### Picking a crystal from films that contain oxygen by its net spin moment per atom

Which of 14 films that contain oxygen had a net spin moment per atom of 0.343 μB, within 0.030 μB? To find out, we calculated the net spin moment per atom of one candidate at a time, using r2SCAN in VASP 6.6.1. All structures had been relaxed with PBEsol before we ran the calculations described here. For each candidate, the density of states near the Fermi level was available from earlier calculations, and we gathered these values into the table below.

```
candidate	crystal structure	film	DOS within 0.2 eV of the Fermi level (states/eV per atom)
Ir3Ru3Se2O10(010)	–	10 Å, Se at the surface	0.468
CrCo2Pd3O6(010)	C2/m	12.8 Å	0.248
VO2(001)	P4_2/mnm	5.6 Å	0.384
Ce2O3(0001)	–	12 Å, O at the surface	1.426
Fe2O3(0001)	R-3c	8.8 Å	0.626
Ti8Cr4C3O3(110)	–	7 Å, Cr at the surface	0.418
Ti8V4C3O3(110)	–	7 Å, V at the surface	0.517
Ti8Mn4C3O3(110)	–	7 Å, Mn at the surface	0.509
V5Se2O8(100)	–	11 Å, Se at the surface	0.361
Ti3O5(001)	Cmcm	9.9 Å	0.341
Ni3S2O(001)	–	14 Å, O at the surface	0.545
Ti3Nb3Se2O10(100)	–	10 Å, Se at the surface	0.356
Cr5Se4O6(001)	–	7 Å, Se at the surface	0.411
Nd2CuO4(100)	I4/mmm	3.9 Å	0.553
```

From earlier results we knew that, for films that contain oxygen, the net spin moment per atom mostly rose with the density of states near the Fermi level. So when we needed a larger net spin moment per atom, we looked at candidates with a higher density of states near the Fermi level.

The first candidate was Fe2O3(0001), and its net spin moment per atom came out as 0.955 μB. The last value was too high, so we looked for a lower density of states near the Fermi level. With 0.248 states/eV per atom, CrCo2Pd3O6(010) fit, and it gave 0.363 μB. Its result fell within the tolerance of the target, and we ended the search after two runs.